Setting the density of AgPtRu2 (P3m1): a search over pressure

Search over pressure for AgPtRu2 (P3m1). Goal: density 14.79 g/cm³ ± 0.04 g/cm³. Each run uses PBEsol in Quantum ESPRESSO 7.5. The available settings are limited to 0, 4, 8 and 12 GPa.

The search begins at 0 GPa, with a result of 14.45 g/cm³. The result so far is too low, and pressure raises the density. This points to 8 GPa, which gives 14.89 g/cm³. Since the target falls between the results at 0 GPa and 8 GPa, the next run is at 4 GPa. It gives 14.67 g/cm³. The search stops with no accepted setting. The results for 4 GPa and 8 GPa, which are neighbouring settings, enclose the target of 14.79 g/cm³, but both miss the tolerance. 8 GPa gives the nearest value, 14.89 g/cm³. A linear estimate places the target near 6.2 GPa.

Runs, in order of execution:

| pressure (GPa) | density (g/cm³) |
|---|---|
| 0 | 14.45 |
| 8 | 14.89 |
| 4 | 14.67 |